The task is to find the pressure at which InCuH2O2 (P-4m2) has a lattice parameter a of 4.916 Å, within 0.008 Å. I use BLYP in SIESTA 5.4.2 for the calculations. Runs are available at 0, 2, 4, 6 and 8 GPa and at no other setting.

I begin with 0 GPa, which yields 4.966 Å.

The value so far is too high. Since pressure usually shortens the lattice parameters, I know which side to search on, and I try 2 GPa next. It gives 4.917 Å. The result lies within the tolerance, so I am done after two runs.